This section reports on a search for the biaxial strain in the (001) plane at which Mg4Te3Se (Cm) attains a density of 3.64 g/cm³, with a tolerance of 0.01 g/cm³. All runs use PBE in GPAW. The runs are restricted to -1.5, 0, +1.5 and +3 %, and no other settings are available.

The initial run was made at 0 % and produced 3.59 g/cm³. It is established that stretching a crystal usually lowers its density. Given that the value so far is too low, the next setting to examine is −1.5 %, and its result is 3.64 g/cm³. The tolerance is met, and the search is accordingly closed.